Using WC in SIESTA 5.4.2, I search for the biaxial strain in the (0001) plane that gives ZrN (NiAs type) a density of 7.498 g/cm³, with a tolerance of 0.030 g/cm³. The available settings are -4.5, -3, -1.5 and 0 %. I cannot run the calculation at any other value.

The first run, at 0 %, gives 7.333 g/cm³. So far the result has been too low. Stretching a crystal usually lowers its density, which is why I chose −1.5 % for the next run. The result was 7.500 g/cm³. That is within the tolerance, so the search stops here.